The question is which of 15 zinc vacancies has a defect formation energy of 3.0 eV, within 0.2 eV. I calculated the defect formation energy with PBEsol in Quantum ESPRESSO, one candidate at a time.

From earlier calculations we already know the outward shift of the neighbours of every candidate:

| candidate | crystal structure | defect | mean outward shift of neighbours (Å) |
|---|---|---|---|
| MgZn2O3 | P-3m1 | Zn vacancy, +3% biaxial strain in the (0001) plane, cell of 23 atoms | 0.134 |
| ZnO | rock salt | Zn vacancy, cell of 31 atoms | 0.148 |
| Zn11Co2 | I-43m | Zn vacancy (site 2 of 3), cell of 25 atoms | -0.088 |
| ZnCdO2 | R3m | Zn vacancy, cell of 27 atoms | 0.386 |
| NaZnAs | P4/nmm | Zn vacancy, +2.25% biaxial strain in the (001) plane, cell of 23 atoms | 0.002 |
| Li4Zn4As3P | P-43m | Zn vacancy, cell of 23 atoms | 0.019 |
| ZnCdSe2 | R3m | Zn vacancy, cell of 27 atoms | -0.082 |
| ZnPbO2 | P4/nmm | Zn vacancy, cell of 31 atoms | 0.133 |
| Zn2SeS | P3m1 | Zn vacancy (next to 3 S and 1 Se), +3% biaxial strain in the (0001) plane, cell of 35 atoms | 0.034 |
| MgZn4O5 | Cm | Zn vacancy (site 3 of 4), cell of 29 atoms | 0.205 |
| MgZnO2 | R-3m | Zn vacancy, −3% biaxial strain in the (0001) plane, cell of 27 atoms | 0.111 |
| Zn5CdO6 | R3 | Zn vacancy (site 1 of 3), cell of 23 atoms | 0.242 |
| Mg3ZnO4 | R-3m | Zn vacancy, cell of 31 atoms | 0.079 |
| Zn2BeS3 | P3m1 | Zn vacancy (site 1 of 2), cell of 23 atoms | -0.120 |
| ZnBe3O4 | I-42m | Zn vacancy, +0.5% biaxial strain in the (001) plane, cell of 31 atoms | 0.118 |

Among zinc vacancies, the earlier data show outward shift of the neighbours and defect formation energy mostly rising together: a larger outward shift of the neighbours usually means a higher defect formation energy. The choice of candidates follows that.

The Zn vacancy in ZnBe3O4 comes first, at 5.1 eV.

That's too high, so next is a crystal with a smaller outward shift of the neighbours: the Zn vacancy in ZnCdSe2, at -0.082 Å. It gives 3.2 eV.

It's within the tolerance, so this is the one. Total: two runs.